This entry searches 12 crystals that contain tantalum for a formation energy of -0.4512 eV/atom within 0.0700 eV/atom, calculating one candidate at a time by PBEsol in VASP.

Earlier calculations give the following values of mean nearest-neighbour distance for the candidates.

```
candidate         mean nearest-neighbour distance (Å)
TaNbW2 (P2/m)                                   2.770
TiTaN (P3m1)                                    2.108
ScTaS2O2 (R-3m)                                 2.220
Ta2AsP (Imm2)                                   2.537
TiTaSi2 (Cmmm)                                  2.559
Ta3Nb3CN5 (P4mm)                                2.186
Ti3TaSi8 (Cm)                                   2.488
TiTaN2 (P-6m2)                                  2.170
TaAsO4 (Cmmm)                                   2.004
TaGe2 (I4/mmm)                                  2.750
TaVMo2P4 (Pmm2)                                 2.427
Ta2CoCu (P4/mmm)                                2.691
```

For crystals that contain tantalum, earlier results show that a higher formation energy mostly comes with a larger mean nearest-neighbour distance. This guides my choice among the candidates. For TaGe2, the first candidate, the result is -0.2700 eV/atom. To bring the value down I take Ta2CoCu, whose mean nearest-neighbour distance of 2.691 Å is smaller. It yields 0.0139 eV/atom. The result for Ta2CoCu moved away from the target, against the rule of thumb, so mean nearest-neighbour distance is not all that counts. I continue the search. Since the result lies above the target, I choose a candidate with a smaller mean nearest-neighbour distance. It is Ti3TaSi8 (2.488 Å), and the result is -0.6018 eV/atom. The linear estimate through the last two points is a mean nearest-neighbour distance of 2.538 Å. The nearest candidate still open is Ta2AsP, with 2.537 Å. The result is -0.8006 eV/atom. With Ta2AsP the value moved the wrong way, which shows that mean nearest-neighbour distance is not the only factor. I carry on. Since the result lies below the target, I choose a candidate with a larger mean nearest-neighbour distance. It is TiTaSi2 (2.559 Å), and the result is -0.4529 eV/atom. This crystal meets the target of -0.4512 eV/atom, so the search ends here.